MACE-MPA-0 calculations in MACE 0.3.16, one candidate at a time, seek an elastic constant C12 of 135 GPa (within 3 GPa) among 14 crystals that contain lutetium.

For each candidate, the formation energy from earlier calculations is as follows.

| candidate | formation energy (eV/atom) |
|---|---|
| LuCo2SiGe (I4mm) | −0.69 |
| Lu2Si2O7 (Fd-3m) | −3.31 |
| La2Lu2Y2O9 (P3m1) | −3.62 |
| NaLuZr2O6 (Fm-3m) | −2.91 |
| LuScO3 (R3m) | −3.71 |
| LaLuAl2O6 (P-3m1) | −3.33 |
| LuNbSiGeO8 (I-4m2) | −2.77 |
| LaLuCu2Te2O2 (P4mm) | −1.90 |
| LuCo4Ni (P-6m2) | −0.17 |
| LuAl3O6 (R3) | −3.26 |
| LuY3O6 (R3) | −3.71 |
| LaLuSc2O6 (P-3m1) | −3.66 |
| LuNbO4 (I4_1/amd) | −3.20 |
| LuYS3 (R32) | −2.07 |

For crystals that contain lutetium, earlier results link a higher formation energy mostly to a lower elastic constant C12. The search uses this to choose candidates.

The first candidate is LaLuCu2Te2O2, with an elastic constant C12 of 37 GPa. Too low, hence a lower formation energy. LuScO3, at −3.71 eV/atom, gives 136 GPa. The result is within the tolerance, and this crystal is the one sought.